Calculations with LDA in CP2K 2026.2 were used to determine at which biaxial strain in the (0001) plane the mean nearest-neighbour distance of SnS2 (CdI2 type) came to 2.5482 Å, within 0.0010 Å. The calculations were restricted to the settings -2.4, -1.6, -0.8 and 0 %, and no other values were accessible.

A first run was made at 0 % and gave 2.5571 Å.

At this stage the result was too high. It is known that stretching a crystal usually moves its atoms apart, so the search moved to -1.6 %. There the value was 2.5405 Å.

A straight line through the last two runs reached the target at about -0.86 %. The nearest available setting was -0.8 %, which gave 2.5487 Å.

This met the target within the tolerance, which concluded the search.